An elastic constant C13 of 59.19 GPa, to within 4.00 GPa, is sought among 13 crystals of space group I-4m2. Each candidate in turn is calculated with PBE in CP2K. Previous calculations give the mean nearest-neighbour distance for each of the candidates. These values are set out in the table that follows.

```
candidate	mean nearest-neighbour distance (Å)
In3SbP2	2.66
Al2InAs2N	2.28
AlB2As3	2.19
AlB2P3	2.07
AlB2AsP2	2.10
SnSiO4	1.85
ZrHfTiSiO8	1.79
Y2TeSe2	2.82
In3AsN2	2.31
SiGeO4	1.81
ZrHfO4	2.07
AlB2N3	1.66
AlGa2AsP2	2.41
```

Previous work on crystals of space group I-4m2 shows that a larger mean nearest-neighbour distance usually goes with a lower elastic constant C13. Within crystals of space group I-4m2, this serves as a guide when choosing which candidate to calculate. The search starts with AlB2AsP2, which gives 65.22 GPa. The value is too high. A crystal with a larger mean nearest-neighbour distance is taken next, AlB2As3 (2.19 Å), and gives 56.54 GPa. This is the crystal sought, as its value is close enough to 59.19 GPa.